For GaBSbP (P3m1), the goal is a lattice parameter c of 6.269 Å, with a tolerance of 0.005 Å. The setting to vary is the pressure, and each run is a PBEsol calculation in VASP. The available runs cover 0, 1.5, 3 and 6 GPa and nothing in between.

A first run at 3 GPa returns 6.209 Å. So far the result is too low, and pressure usually shortens the lattice parameters. That points the search toward 1.5 GPa, where the value becomes 6.237 Å. A linear estimate based on the last two runs lands at about -0.2 GPa, so the next run uses 0 GPa, the nearest available setting. It gives 6.268 Å. The value meets the target of 6.269 Å within the tolerance. The search is complete after three runs.

Here are all the runs from this search, in the order they were carried out.

```
pressure (GPa)  c (Å)
3               6.209
1.5             6.237
0               6.268
```